Which of 11 crystals that contain palladium has a Debye temperature of 329.6 K, within 7.0 K? We calculate the Debye temperature with PET-OMat-S in UPET, one candidate at a time. We already know the volume per atom of every candidate from earlier calculations. Here they are.

```
candidate     structure  volume per atom (Å³)
V2FePd           P4/mmm                 13.00
PdIr3        Cu3Au type                 14.67
Pd4Ir4Si7Ge          Pm                 15.01
CoPdSi            P-62m                 12.68
CoPdGe2          Pmc2_1                 14.82
PdPtSiGe           P2_1                 16.51
Au3PdSn4           P2/m                 23.05
InCuPd2            P3m1                 16.41
NiPdSiGe         P2_1/m                 14.44
SrPdPt            P-4m2                 20.57
ZrPdSi2          Pmc2_1                 16.48
```

We use a trend from earlier results. In crystals that contain palladium, the Debye temperature is mostly lower when the volume per atom is larger.

We calculate InCuPd2 first. It gives 226.2 K.

Below the target. Next candidate: CoPdSi, with a smaller volume per atom of 12.68 Å³. Result: 424.0 K.

A straight line through the last two results reaches the target at a volume per atom near 14.46 Å³. The closest candidate still left is NiPdSiGe (14.44 Å³), which gives 332.3 K.

This crystal meets the target of 329.6 K. The search ends after three runs.